In this example we wanted to know at which pressure the extinction coefficient at 193 nm of Sc2Ge2O7 (C2/m) reached 0.593, within 0.010. We answered this with r2SCAN calculations in VASP. We could only run calculations at 0, 3, 6, 9 and 12 GPa, so we limited the search to these settings.

The first run, at 9 GPa, gave 0.530. Too low. One run did not tell us the direction, so we made a second one at 12 GPa and got 0.477.

A linear estimate from the last two runs put the target near 5.4 GPa. We used 6 GPa, the closest setting we could take, and obtained 0.593. The value lay within the tolerance, and the search was complete after three runs.